What biaxial strain in the (0001) plane gives SiGe4Sn3 (P3m1) the mean nearest-neighbour distance we want?

The question here is which biaxial strain in the (0001) plane brings the mean nearest-neighbour distance of SiGe4Sn3 (P3m1) to 2.547 Å, within 0.001 Å. We answer it with GFN1-xTB calculations in tblite. The choice is limited to the settings that can actually be calculated, namely 0, +0.5, +1 and +1.5 %.

To begin with, a run at 0 % gives 2.542 Å. The value so far is too low. Since stretching a crystal usually moves its atoms apart, the next setting to try is +0.5 %, which gives 2.547 Å. This meets the target of 2.547 Å within the tolerance, so no further runs are needed. In all, the search took two runs.